The pressure at which the mean nearest-neighbour distance of NbMoSeS3 (P3m1) reaches 2.421 Å within 0.001 Å is sought. It is determined by LDA calculations with VASP. Results can be obtained at 0, 1.5, 3 and 6 GPa and at no intermediate or additional settings.

At 0 GPa, a value of 2.440 Å is obtained. It is known that pressure usually brings the atoms closer together. With the current value too high, 3 GPa was therefore chosen next, and 2.430 Å was obtained. From a straight line through the last two results, the target is expected at about 5.7 GPa. The run at 6 GPa, the nearest possible, gives 2.421 Å. The target of 2.421 Å is thus met within the tolerance, and the search is concluded after three runs.